# Search among crystals that contain barium for a crystal with a given mean nearest-neighbour distance

This search looked for a crystal among 11 crystals that contain barium whose mean nearest-neighbour distance was 2.7082 Å to within 0.0300 Å. Each candidate was calculated separately with MACE-MPA-0 in MACE. The candidates and their known mean atomic mass were as follows.

| candidate | structure | mean atomic mass (u) |
|---|---|---|
| Ba3Au2O6 | I4/mmm | 81.99 |
| BaHfSO2 | P4/mmm | 75.98 |
| BaSrInBiSe6 | F-43m | 102.26 |
| BaHf2O5 | C2/m | 71.79 |
| BaSrTiRuO6 | P4mm | 46.99 |
| BaNbIr6Si4 | P6/mmm | 124.66 |
| Ba4AlGa3Si4H4 | P3m1 | 56.37 |
| BaCaZnN2 | Cmcm | 54.16 |
| BaVSe3 | P6_3/mmc | 85.04 |
| Ba3Co | Cmmm | 117.73 |
| BaMgCd2O4 | P4/mmm | 56.31 |

Earlier results for crystals that contain barium showed that those with a higher mean atomic mass mostly had a larger mean nearest-neighbour distance. This guided the choice of candidates. BaSrTiRuO6 was calculated first and gave 2.1368 Å. To bring the value up toward the target, Ba3Au2O6 was taken next for its higher mean atomic mass of 81.99 u. The result was 2.3002 Å. Since the last result fell short of the target, Ba3Co was tried next, as its mean atomic mass of 117.73 u was higher. It gave 3.0698 Å. A straight line through the last two results gave about 100.94 u for the mean atomic mass at the target. The candidate left closest to this was BaSrInBiSe6, at 102.26 u, and it gave 2.9102 Å. The last two results, joined by a straight line, suggested a mean atomic mass of about 82.68 u. The next run was therefore for BaVSe3, at 85.04 u, and gave 2.7128 Å. The tolerance was met with this crystal, and the search ended.